Which of the films with (10-10) faces has the wanted electron affinity

The task is to pick from 15 films with (10-10) faces the one whose electron affinity is 1.9 eV, to within 0.1 eV. Each candidate in turn is calculated with PBE, using Quantum ESPRESSO.

Earlier calculations give the band gap of each candidate:

| candidate | crystal structure | film | band gap (eV) |
|---|---|---|---|
| CdS(10-10) | wurtzite | 7.3 Å | 1.60 |
| SiC(10-10) | P6_3mc | 5.4 Å, H-capped | 3.18 |
| GaInBiI(10-10) | P6_3mc | 4.4 Å | 0.49 |
| SiSnC2(10-10) | P6_3mc | 5.8 Å | 0.46 |
| TiTl2As2S6(10-10) | P-3 | 11.4 Å | 1.02 |
| ScAl2Ga3N6(10-10) | P31m | 4.9 Å | 1.68 |
| InSb(10-10) | wurtzite | 8.1 Å | 0.71 |
| GaInS3(10-10) | R32 | 5.6 Å | 1.92 |
| Sc2AlN3(10-10) | P-3m1 | 13.4 Å | 0.88 |
| GeC(10-10) | wurtzite | 14.1 Å, H-capped | 2.54 |
| ZnO(10-10) | wurtzite | 14.2 Å | 0.86 |
| Al5GaN6(10-10) | P31m | 14.1 Å | 2.90 |
| ScAl3O6(10-10) | P-3m1 | 10.9 Å | 3.14 |
| GaP(10-10) | wurtzite | 13.5 Å | 1.38 |
| ScGa3N4(10-10) | – | 11 Å, Sc at the surface | 1.30 |

A guide for films with (10-10) faces: when the band gap is larger, the electron affinity is mostly smaller. Earlier results show this. The first candidate is ScGa3N4(10-10). Its electron affinity comes out as 2.2 eV. That is too high. So we take a crystal with a larger band gap: CdS(10-10), at 1.60 eV. It gives 4.3 eV. The result for CdS(10-10) moved away from the target, against the rule of thumb. So band gap is not all that counts. The search goes on. Since the value is too high, the next candidate has a larger band gap. That is SiC(10-10), with 3.18 eV. Its result is 1.9 eV. So this crystal is the one. The search took three runs.